# Finding the biaxial strain in the (0001) plane at which SiC (P6_3mc) reaches a target band gap

The goal is a band gap of 2.17 eV for SiC (P6_3mc), within 0.01 eV, by adjusting the biaxial strain in the (0001) plane. The runs below were done with revPBE in GPAW. Only the following settings can be run: -2.4, -1.6, -0.8 and 0 %.

The first run, at 0 %, gives 2.22 eV. At an end of the range, the first value was too high. There is nothing further out to try, so the search steps inward to -1.6 %, where the value is 2.10 eV. A straight line through the last two runs reaches the target at about -0.67 %. The nearest available setting is -0.8 %, which gives 2.17 eV. That counts as a match for the target, and the search is finished after three runs.